## YTaO4 (P2/c) with the strain along [010] under uniaxial stress varied to match a required band gap

We wanted to find the strain along [010] under uniaxial stress at which the band gap of YTaO4 (P2/c) came to 3.946 eV, within 0.004 eV, and answered this with PBEsol calculations in SIESTA 5.4.2. All crystal structures had been relaxed beforehand with PBE. The available settings were -2, -1, 0, +1 and +2 %, and no calculations were made between or beyond them.

We began at 0 % and obtained 3.920 eV. The value was too low. Since one run could not tell us the direction, we tried +2 % next and obtained 3.981 eV. A straight line through the last two runs reached the target at about +0.9 %. The nearest available setting was +1 %, which gave 3.945 eV. This fell within the tolerance, so the search was complete after three runs.